## Selection among films that contain gallium by surface energy

We sought, among 12 films that contain gallium, one with a surface energy of 0.86 J/m², within 0.06 J/m². The surface energy was calculated for one candidate at a time, using PET-OMAD-S+D3(BJ) in UPET.

Values of the mean nearest-neighbour distance from earlier calculations are available for all candidates and are collected in the table below.

<table>
<tr><th>candidate</th><th>crystal structure</th><th>film</th><th>mean nearest-neighbour distance (Å)</th></tr>
<tr><td>AlGa2As2P(11-20)</td><td>P3m1</td><td>5.9 Å</td><td>2.379</td></tr>
<tr><td>GaBPN(11-20)</td><td>R3m</td><td>8.0 Å</td><td>1.709</td></tr>
<tr><td>GaInSbAs(11-20)</td><td>P3m1</td><td>6.4 Å</td><td>2.524</td></tr>
<tr><td>Ga5SbAs4(010)</td><td>Cm</td><td>6.1 Å</td><td>2.449</td></tr>
<tr><td>Ga2InN3(100)</td><td>Cmc2_1</td><td>9.9 Å</td><td>1.929</td></tr>
<tr><td>Al2GaP3(11-20)</td><td>P3m1</td><td>7.7 Å</td><td>2.321</td></tr>
<tr><td>Al3Ga2As3P2(100)</td><td>Imm2</td><td>8.0 Å</td><td>2.359</td></tr>
<tr><td>Al2GaInN4(010)</td><td>Cm</td><td>6.5 Å</td><td>1.873</td></tr>
<tr><td>GaInO3(11-20)</td><td>R3c</td><td>7.9 Å</td><td>1.949</td></tr>
<tr><td>GaCuSe2(110)</td><td>I-42d</td><td>5.9 Å</td><td>2.343</td></tr>
<tr><td>AlGa2As3(010)</td><td>Imm2</td><td>6.0 Å</td><td>2.429</td></tr>
<tr><td>GaAlSb2(100)</td><td>P-4m2</td><td>19.6 Å</td><td>2.621</td></tr>
</table>

Among films that contain gallium, a larger mean nearest-neighbour distance has mostly gone with a lower surface energy in earlier results. The search was guided by this relation. Starting with Al3Ga2As3P2(100), we obtain a surface energy of 1.09 J/m². With the value above the target, we turned to Ga5SbAs4(010), whose mean nearest-neighbour distance is larger at 2.449 Å, giving 0.89 J/m². Accordingly, this is the crystal being sought, found after two runs.